The biaxial strain in the (001) plane at which MgH2 (Pbcn) reaches a target mean nearest-neighbour distance

At which biaxial strain in the (001) plane does the mean nearest-neighbour distance of MgH2 (Pbcn) come to 1.933 Å, within 0.002 Å? We determine this with SevenNet-l3i5 in SevenNet. Calculations are possible at -2, -1, 0, +1 and +2 % and at no intermediate or further settings.

At -2 %, the first run yields 1.899 Å.

The value so far is too low. Since stretching a crystal usually moves its atoms apart, the next run moves to -1 %, which gives 1.909 Å.

Drawing a straight line through the last two results, we expect the target at about +1.4 %. The nearest setting, +1 %, yields 1.932 Å.

This is close enough to the target of 1.933 Å, which ends the search after three runs.